## Finding the biaxial strain in the (0001) plane that gives GaIn3Se3S (P3m1) a target volume per atom

Which biaxial strain in the (0001) plane brings the volume per atom of GaIn3Se3S (P3m1) to 28.359 Å³, within 0.100 Å³? r2SCAN+rVV10 calculations in the unnamed plane-wave code give the answer. The only available settings are -3, -1.5, 0, +1.5 and +3 %.

Starting at 0 % gives 27.418 Å³. Stretching a crystal usually gives it more volume. With the current value too low, the next setting is +1.5 %, which yields 27.923 Å³. From the last two runs, a straight line points to about +2.8 %. Running at the nearest setting, +3 %, gives 28.397 Å³. With 28.397 Å³ at +3 %, the target is reached after three runs.